The task is to find, among 13 crystals of space group Pmmm that contain ruthenium, one with a transverse speed of sound of 2.451 km/s ± 0.050 km/s. The candidates are calculated one after another with MACE-MPA-0 in MACE 0.3.16.

The mean nearest-neighbour distance of each candidate is known from earlier calculations and is listed below.

| candidate | mean nearest-neighbour distance (Å) |
|---|---|
| CoAgPtRu | 2.71 |
| BaSrZrRuO6 | 2.21 |
| MnPdPtRu | 2.74 |
| CoNiPtRu | 2.61 |
| Al6CoRh3Ru2 | 2.56 |
| TiCoPtRu | 2.66 |
| TaCoIrRu | 2.70 |
| MnCoNiRu | 2.56 |
| Co3Cu2Ru | 2.46 |
| Ta3NbRu4 | 2.73 |
| TaRu2W | 2.75 |
| MnPd2Pt2Ru3 | 2.67 |
| TaNbRu2 | 2.76 |

For crystals of space group Pmmm that contain ruthenium, earlier results suggest that a larger mean nearest-neighbour distance usually comes with a lower transverse speed of sound, so the choice follows that trend.

First, CoNiPtRu is calculated, with a transverse speed of sound of 2.989 km/s. Since the value exceeds the target, we turn to a crystal with a larger mean nearest-neighbour distance, TaNbRu2 (2.76 Å). Its result is 2.229 km/s. The last two points, taken on a straight line, give about 2.72 Å as the mean nearest-neighbour distance for the target. The nearest remaining crystal is Ta3NbRu4, at 2.73 Å, and it yields 2.238 km/s. Since the value falls short of the target, we turn to a crystal with a smaller mean nearest-neighbour distance, MnPd2Pt2Ru3 (2.67 Å). Its result is 2.880 km/s. A linear estimate places the target near a mean nearest-neighbour distance of 2.71 Å. The next candidate is CoAgPtRu (2.71 Å), the closest of those remaining, with a result of 2.479 km/s. This matches the target of 2.451 km/s within the tolerance. The crystal sought has been found.